### Selecting from crystals of space group Pmm2 by band gap

The question is which of 11 crystals of space group Pmm2 has a band gap of 1.0 eV, within 0.1 eV. The band gap is calculated for one candidate at a time with PBEsol in VASP 6.6.1. The crystal structures had been relaxed with PBE beforehand.

The table below gives the known mean atomic mass of every candidate.

```
candidate,mean atomic mass (u)
Pd2SiGe,78.39
MgZn2O3,33.84
BaTiTe2H2,73.74
Mg2CdHgSe4,84.69
ZrHf2TiO8,52.01
TaNb3Sb4,118.34
Y2Sc3In3N8,48.07
ZrPd6Mo,103.21
MnFe2Pd7Pt2,108.48
Mg2Cd4PdPt,99.97
MgZn2Se3,65.33
```

Earlier results show a trend for crystals of space group Pmm2: those with a higher mean atomic mass mostly have a smaller band gap. Candidates are chosen with this in mind.

Beginning with Pd2SiGe, the calculation yields a band gap of 0.0 eV.

This is below the target, so a crystal with a lower mean atomic mass is taken next. The choice is Y2Sc3In3N8, whose mean atomic mass is 48.07 u, and it gives 1.0 eV.

This satisfies the tolerance, so the crystal is the one sought. The search required two runs in total.